Using r2SCAN in the unnamed plane-wave code, we look for the strain along [001] under uniaxial stress at which the maximum zone-centre phonon frequency without LO shift of BN (zinc blende) equals 1028.4 cm⁻¹ to within 1.0 cm⁻¹. Keep in mind that calculations are available only at 0, +1.2, +2.4 and +3.6 %, so the answer has to be one of these settings.

At 0 %, the first calculation yields 1043.3 cm⁻¹.

Result of the first run, at an extreme setting: too high. Settings on one side are therefore excluded, and +2.4 % is run next. It gives 1028.2 cm⁻¹. That is within the tolerance, which ends the search after two runs.